## Finding the biaxial strain in the (100) plane that gives TiO2 (I4_1/amd) the wanted mean nearest-neighbour distance

The question for this entry: at which biaxial strain in the (100) plane does the mean nearest-neighbour distance of TiO2 (I4_1/amd) reach 1.9397 Å, within 0.0020 Å? We answer it with SevenNet-l3i5 calculations in SevenNet. Runs are possible only at -3, -2, -1 and 0 %.

The first run, at 0 %, gives 1.9497 Å. The current result is too high. It helps to recall that stretching a crystal usually moves its atoms apart. Following that, we moved to −2 %, with a result of 1.9261 Å. A linear estimate from the last two runs points to about −0.8 %. We run at the closest available setting, −1 %, and get 1.9410 Å. The result lies within the tolerance, and we stop the search at this point.